Which of 14 crystals of space group R3m that contain chlorine has a band gap of 1.8 eV, within 0.2 eV? The band gap is calculated with PBEsol in GPAW, one candidate at a time.

Earlier calculations have already determined the mean nearest-neighbour distance of each candidate. These values are listed here.

| candidate | mean nearest-neighbour distance (Å) |
|---|---|
| BaHfPCl | 2.732 |
| LaAgNCl | 2.583 |
| Cs2TeI3Cl3 | 2.953 |
| LiInAsCl | 2.538 |
| NaYBr2Cl2 | 2.810 |
| RbYBr2Cl2 | 2.852 |
| NaAgBrCl | 2.791 |
| Mg2SbCl | 2.630 |
| ZnCdAsCl | 2.497 |
| Au2BiCl | 2.519 |
| K2TeI3Cl3 | 2.886 |
| CsYBr2Cl2 | 2.873 |
| KYBr2Cl2 | 2.836 |
| GaCuPCl | 2.280 |

For crystals of space group R3m that contain chlorine, earlier results indicate that a larger mean nearest-neighbour distance mostly goes with a larger band gap. The search uses this relation. For ZnCdAsCl, chosen first, the result is 0.0 eV. The value is too low. Moving to a larger mean nearest-neighbour distance, we calculate BaHfPCl, whose mean nearest-neighbour distance is 2.732 Å, and obtain 0.0 eV. A candidate with a larger mean nearest-neighbour distance should bring the value up. The next one is Cs2TeI3Cl3, whose mean nearest-neighbour distance is 2.953 Å, and it gives 1.9 eV. The search ends here after three runs: this crystal meets the target.